The aim is to find, among 11 crystals that contain aluminium, one with a band gap of 3.6 eV (tolerance 0.2 eV). Candidates are calculated one by one using HSEsol in VASP. All structures were relaxed with PBEsol in an earlier step, and were not relaxed again for these calculations.

Each candidate's mean atomic mass, known in advance, is as follows.

| candidate | structure | mean atomic mass (u) |
|---|---|---|
| Al3AsN2 | P3m1 | 31 |
| Al2BiAs | R3m | 84 |
| AlN | wurtzite | 20 |
| ScAlN2 | Pmmn | 25 |
| AlGa3Sb4 | Cc | 90 |
| AlBiO3 | R3 | 57 |
| Al2GaSbAs2 | P3m1 | 66 |
| Al2AsP | R3m | 40 |
| Al2GaInO6 | P-6m2 | 33 |
| ScAl4Ga2InO12 | Pm | 30 |
| Al3Ga2In3P7N | Cm | 50 |

The choice was guided by earlier results for crystals that contain aluminium: where the mean atomic mass is higher, the band gap is mostly smaller.

Al2GaSbAs2 is calculated first and gives 0.6 eV.

As the result falls short of the target, the next candidate has a lower mean atomic mass. ScAl4Ga2InO12 (30 u) yields 4.7 eV.

Taking the last two results as points on a straight line places the target at a mean atomic mass near 40 u. With 40 u, Al2AsP is the nearest remaining candidate. It gives 2.0 eV.

Draw a straight line through the last two results. It reaches the target near a mean atomic mass of 34 u. The closest remaining candidate is Al2GaInO6 (33 u), and it gives 3.5 eV.

The search ends with this crystal, whose result is within the tolerance.